Among 13 crystals that contain cobalt, we are looking for one with a density of 8.14 g/cm³, within 0.30 g/cm³. We compute the density for one crystal after another, using MACE-MPA-0 in MACE 0.3.16. The table below gives the mean atomic mass of each candidate, which we know in advance.

```
candidate,structure,mean atomic mass (u)
CoNiCu2,Cmmm,61.2
CoPd2RuSi8,P4mm,49.8
CoNiPt2Si4,Pm,77.5
Al8CoCu3,C222,38.8
CoPtSi,P6_3/mmc,94.0
HfCoW,Fmmm,140.4
AlGaCoRu,P4mm,64.2
Al6Co2RhRu3,P2/m,57.2
Fe4Co3,R-3m,57.2
Co5Ru3,P3m1,74.7
GaCo6PdN2,P4/mmm,55.8
CoPdGe2,Pmn2_1,77.7
Al2CoPt,P2_1,77.0
```

For crystals that contain cobalt, earlier results suggest that a higher mean atomic mass mostly goes with a higher density. That tells us which candidate to try.

We start with Al6Co2RhRu3, and its density comes out as 7.30 g/cm³. As the result falls short of the target, AlGaCoRu, with a higher mean atomic mass of 64.2 u, is calculated next and gives 8.28 g/cm³. This is the one, so we stop the search here.